This section searches 9 films with (10-10) faces for a work function of 3.416 eV within 0.050 eV, calculating one candidate after another with PBEsol in VASP. Earlier calculations give the following values of mean nearest-neighbour distance for the candidates.

```
candidate          crystal structure                     film  mean nearest-neighbour distance (Å)
MgAl(10-10)                     R-3m                    5.3 Å                                2.792
Y(10-10)                         hcp                    6.2 Å                                3.345
Zr2HfN3(10-10)                 P-3m1                    8.3 Å                                2.140
Mn2NiO3(10-10)                 P-3m1                    5.3 Å                                1.932
Y3Mg3Tl2Au(10-10)                  –  13 Å, Au at the surface                                2.864
NiTe2(10-10)               CdI2 type                    9.9 Å                                2.501
TiWN2(10-10)                   P-3m1                    7.3 Å                                2.071
TaNb2C3(10-10)                 P-3m1                    8.2 Å                                2.083
LaZnPd2(10-10)              P6_3/mmc                   11.4 Å                                2.668
```

Earlier results for films with (10-10) faces show that those with a larger mean nearest-neighbour distance mostly have a smaller work function. This guides the choice of the next candidate.

TiWN2(10-10) is calculated first. Its work function is 4.391 eV. Too high. Next: Y3Mg3Tl2Au(10-10), with a larger mean nearest-neighbour distance (2.864 Å). Result: 3.118 eV. A straight line through the last two results puts the target at a mean nearest-neighbour distance of about 2.678 Å. Of the crystals left, LaZnPd2(10-10) comes nearest, with 2.668 Å, and gives 3.413 eV. The tolerance is met, and this crystal is the one looked for. The search took three runs.